The problem is to find the biaxial strain in the (0001) plane at which the band gap of SiGe (wurtzite) reaches 0.802 eV, within 0.050 eV. Calculations with HSE06 in PySCF are used to answer it. It should be mentioned that the crystal structures had been relaxed with r2SCAN before these values were calculated. The search is restricted to the settings at which runs can be performed, namely 0, +1.2, +2.4 and +3.6 %.

We begin at 0 %, which yields 1.021 eV. The first run was made at the extreme setting, and the value obtained is too high. Only settings on one side remain, so +2.4 % is taken next. It gives 0.677 eV. A straight line through the last two runs reaches the target at about +1.5 %. The nearest available setting is +1.2 %, which gives 0.905 eV. The settings +1.2 % and +2.4 % are neighbours, and their results bracket the target of 0.802 eV. Neither result, however, lies within the tolerance. The closer of the two is +1.2 %, with 0.905 eV. A straight line between the two results reaches the target at about +1.7 %.